Which biaxial strain in the (100) plane gives MoB (Cmcm) the wanted volume per atom

This entry tracks a search over biaxial strain in the (100) plane for MoB (Cmcm). The target is a volume per atom of 10.369 Å³ within 0.010 Å³, and each run uses r2SCAN in VASP 6.6.1. Available settings for the runs: -0.5, 0, +0.5 and +1 %, and no others.

Starting point 0 % yields 10.332 Å³. Current result is too low, and stretching a crystal usually gives it more volume. That points to +0.5 %, which comes out at 10.398 Å³. Outcome: nothing within tolerance. Results for the neighbouring settings 0 % and +0.5 % lie on either side of 10.369 Å³. +0.5 % comes closest with 10.398 Å³, and a straight line between the two reaches the target at about +0.28 %.